Among 12 crystals that contain tin, which has a band gap of 2.16 eV, within 0.10 eV? We calculate the band gap for one candidate after another with r2SCAN+rVV10 in the unnamed code. Values of formation energy for the candidates, known from earlier calculations, are given in the table.

| candidate | structure | formation energy (eV/atom) |
|---|---|---|
| HfSnSeS3 | C2/m | -1.127 |
| Ni4CuSn2Sb | I4/mmm | 0.272 |
| SrSnO2 | P4mm | -2.158 |
| SnSb2O6 | R3 | -1.374 |
| ZnSnS2 | Pm | -0.600 |
| PtSnS4 | C2/m | -0.570 |
| SiGe3Sn4O16 | Immm | -1.985 |
| WSnTe4 | P3m1 | 0.090 |
| PtSnS4 | P2/m | -0.576 |
| GeSnTe2 | P4mm | 0.095 |
| GeSnF4 | P2_1 | -2.326 |
| SnSiO4 | P2 | -2.256 |

Among crystals that contain tin, a higher formation energy mostly goes with a smaller band gap, according to earlier results. The search uses this rule. The first candidate is ZnSnS2. Its band gap comes out as 0.00 eV. The result is below target, so a lower formation energy is called for. SnSiO4 has -2.256 eV/atom and comes out at 3.26 eV. Linear estimate from the last two points: a formation energy of about -1.697 eV/atom. The closest remaining candidate is SiGe3Sn4O16, at -1.985 eV/atom, which gives 2.12 eV. This is the required crystal. The search took three runs.